Setting the shear strain between [0001] and [11-20] for a target refractive index at 193 nm in LaAlO3 (R-3c)

Which shear strain between [0001] and [11-20] brings the refractive index at 193 nm of LaAlO3 (R-3c) to 2.459, give or take 0.005? Runs with r2SCAN in VASP settle it. The available runs cover 0, +1.5, +3 and +4.5 % and nothing in between.

The first run, at 0 %, gives 2.357. The search began at one boundary of the settings, where the value proved too low. Moving to the only side left, it tries +3 % and finds 2.418. A linear estimate based on the last two runs lands at about +5.0 %, so the next run uses +4.5 %, the nearest available setting. It gives 2.459. This result falls inside the tolerance, and the search stops here.